This search seeks the pressure at which the elastic constant C33 of Ru (hcp) equals 704 GPa within 4 GPa, computed with PBEsol in VASP 6.6.1. The accessible settings are restricted to 0, 3, 6 and 9 GPa.

At 6 GPa, the result is 753 GPa. A second point is needed, as the value is too high and its trend unknown. At 9 GPa, it is 777 GPa.

A straight line through the last two runs reaches the target at about -0.1 GPa. The nearest available setting, 0 GPa, gives 705 GPa. This is within tolerance, and the search ends.